# Identification of a crystal with a prescribed electron affinity among films with (110) faces

Calculations with PBEsol in VASP 6.6.1 are performed on one candidate at a time to find which of 12 films with (110) faces has an electron affinity of 1.217 eV, within 0.100 eV. As a starting point, the band gap of each candidate, as determined in earlier calculations, is shown below.

```
candidate        crystal structure                    film  band gap (eV)
HfPtGe(110)           half-Heusler                   4.3 Å            0.2
CsCl(110)                rock salt                   9.7 Å            4.3
Cs2SnI4Br2(110)               Imm2                  19.8 Å            0.4
PbSe(110)                rock salt                   4.3 Å            1.5
InP(110)               zinc blende                   8.3 Å            1.3
CsBr(110)                CsCl type                   9.0 Å            3.9
MgGeAs2(110)                 I-42d                   4.2 Å            1.1
CsTlICl(110)                  P4mm                  13.7 Å            2.9
RbBr(110)                CsCl type                  11.5 Å            3.7
Cu5Br2Cl3(110)                   –  9 Å, Br at the surface            1.1
In5As3P2(110)                    –  11 Å, P at the surface            0.7
Pb5Te2Se3(110)                C2/m                   8.3 Å            0.9
```

For films with (110) faces, it is known from earlier results that the electron affinity is mostly smaller where the band gap is larger. This relation served as a guide in the search.

A value of 3.974 eV is found for the first candidate, HfPtGe(110).

The result lies above the target. Accordingly, CsTlICl(110), whose band gap of 2.9 eV is larger, is calculated next and gives 2.011 eV.

A linear estimate from the two most recent results suggests a band gap of roughly 4.0 eV. The closest candidate left is CsBr(110), at 3.9 eV, which yields 1.333 eV.

The last two results, joined by a straight line, indicate a band gap of approximately 4.1 eV. The candidate closest to this, CsCl(110) (4.3 eV), gives 1.196 eV.

This crystal meets the target within the tolerance and is thus the one being looked for.